The aim here is to find, among 11 crystals of space group P-6m2, one with a longitudinal speed of sound of 6.0 km/s to within 0.2 km/s. Each candidate gets its own PBEsol calculation in VASP, one after the other. For each candidate, the volume per atom is known from calculations done before. The values are:

```json
[
  {"candidate": "InAg2Au", "volume per atom (Å³)": 18.122},
  {"candidate": "Os7Re", "volume per atom (Å³)": 13.974},
  {"candidate": "Nb2VCN2", "volume per atom (Å³)": 10.123},
  {"candidate": "TiV2CN2", "volume per atom (Å³)": 8.971},
  {"candidate": "Ag2AuPd", "volume per atom (Å³)": 16.162},
  {"candidate": "TiNb2N3", "volume per atom (Å³)": 10.279},
  {"candidate": "NiRu3", "volume per atom (Å³)": 12.738},
  {"candidate": "La2LuScO6", "volume per atom (Å³)": 15.310},
  {"candidate": "Ni3Ge2", "volume per atom (Å³)": 12.665},
  {"candidate": "RbPb2AsBr2", "volume per atom (Å³)": 32.490},
  {"candidate": "TiMo2CN2", "volume per atom (Å³)": 9.828}
]
```

We lean on earlier results for crystals of space group P-6m2, in which a larger volume per atom mostly goes together with a lower longitudinal speed of sound. First up is NiRu3, with a longitudinal speed of sound of 6.7 km/s. That is too high, so we moved to a crystal with a larger volume per atom: Os7Re, at 13.974 Å³. It gives 6.0 km/s. With that, we have found the crystal we wanted, and no further candidates need checking.